Task: among 12 crystals of space group P3m1 that contain nitrogen, find one with an effective electron mass of 0.26 mₑ ± 0.03 mₑ. Each candidate is calculated separately with PBE in FLEUR MaX-R8.1. All crystal structures had been relaxed with PBEsol before these calculations.

For every candidate, the band gap is already available from previous calculations and is listed below.

```
candidate  band gap (eV)
YGaN2                1.0
ScAlInN3             1.7
ScInBN3              1.2
LuAl3N4              2.8
ZnSiN2               0.8
ScGaInN3             1.6
ScAl3N4              3.1
Ga2InN3              0.5
Y3Sc2GaN6            0.3
YScGaN3              0.8
ScInN2               1.5
ScAlB2N4             2.0
```

Guide for the choice: in earlier results for crystals of space group P3m1 that contain nitrogen, the effective electron mass was mostly larger where the band gap was larger.

The first candidate is ScAl3N4, with an effective electron mass of 0.93 mₑ. Too high, so next comes a crystal with a smaller band gap: ScInBN3, at 1.2 eV. It gives 0.39 mₑ. The result is above the target. We move to a smaller band gap and take ZnSiN2 (0.8 eV), which gives 0.24 mₑ. This is the crystal that was looked for. Total: three runs.